# The density of crystals of space group Amm2 and the search for a target value

Among 13 crystals of space group Amm2, the aim was to find one with a density of 5.3 g/cm³, within 0.3 g/cm³. Each candidate was calculated separately with PBE in the unnamed code.

The table below gives the mean atomic mass of every candidate, which was known before the search.

```
candidate	mean atomic mass (u)
SrHf2PbO6	74.8
Sr4Al2PN	56.2
NbMoO5	38.4
YbBiSb	167.9
In4Ag3	111.8
K5LiS6	32.9
InTlPb2I6	149.5
MgZnCd2S2O2	51.3
PtRu3Si2Ge2	87.5
Zn3CdSeS3	60.5
KNaAu2S2	86.7
Ga4SbAsP2	67.2
Zr3TiSe8	79.4
```

Among crystals of space group Amm2, a higher mean atomic mass had mostly come with a higher density in earlier results, so this trend was followed when picking candidates.

The first calculation was for YbBiSb, and the result was 9.7 g/cm³.

Since the result was above the target, I moved to a lower mean atomic mass and took PtRu3Si2Ge2 (87.5 u). This gave 10.1 g/cm³.

The result for PtRu3Si2Ge2 moved away from the target, against the rule of thumb, which showed that the mean atomic mass was not all that mattered. The search continued. Since the result was above the target, I moved to a lower mean atomic mass and took K5LiS6 (32.9 u). This gave 1.8 g/cm³.

A linear estimate from the last two results placed the target at a mean atomic mass of about 55.9 u. The nearest candidate left was Sr4Al2PN (56.2 u), which gave 3.2 g/cm³.

The last two results, joined by a straight line, pointed to a mean atomic mass of about 91.2 u. The next candidate was therefore KNaAu2S2, with 86.7 u, and it gave 5.2 g/cm³.

This crystal was therefore the one sought, found after five runs.